# A target minimum direct gap among crystals that contain lithium

The question here is which of 12 crystals that contain lithium has a minimum direct gap of 4.97 eV, within 0.20 eV. The minimum direct gap is calculated for one candidate at a time with HSE06 in VASP 6.6.1. All calculations start from structures relaxed earlier with PBEsol. The mean atomic mass is already known for every candidate and is listed below.

```json
[
  {"candidate": "NaLi3H8N4", "structure": "C2", "mean atomic mass (u)": 6.74},
  {"candidate": "LiSrH3", "structure": "cubic perovskite", "mean atomic mass (u)": 19.52},
  {"candidate": "K2Li8TaNbO10", "structure": "P1", "mean atomic mass (u)": 25.80},
  {"candidate": "LiAlH4", "structure": "I4_1/a", "mean atomic mass (u)": 6.33},
  {"candidate": "Li8HfO6", "structure": "R-3", "mean atomic mass (u)": 22.00},
  {"candidate": "LiSbSeO", "structure": "R3m", "mean atomic mass (u)": 55.92},
  {"candidate": "NaLiAu2Se2", "structure": "P4mm", "mean atomic mass (u)": 96.97},
  {"candidate": "Li7NbO6", "structure": "R3", "mean atomic mass (u)": 16.96},
  {"candidate": "LiIO3", "structure": "P6_3", "mean atomic mass (u)": 36.37},
  {"candidate": "Li2SbPO6", "structure": "R-3", "mean atomic mass (u)": 26.26},
  {"candidate": "LiCu3O2", "structure": "R-3m", "mean atomic mass (u)": 38.26},
  {"candidate": "Li3Bi", "structure": "P6_3/mmc", "mean atomic mass (u)": 57.45}
]
```

Earlier results for crystals that contain lithium show that those with a higher mean atomic mass mostly have a smaller minimum direct gap. This guides the choice among the candidates.

The first candidate is LiSbSeO, with a minimum direct gap of 2.56 eV. Too low a result points to a lower mean atomic mass, and K2Li8TaNbO10, at 25.80 u, is calculated next, yielding 5.71 eV. The last two results, joined by a straight line, point to a mean atomic mass of about 32.88 u. With 36.37 u, LiIO3 comes closest of the remaining candidates. Its result is 4.94 eV. With this result inside the tolerance, the search among crystals ends after three runs.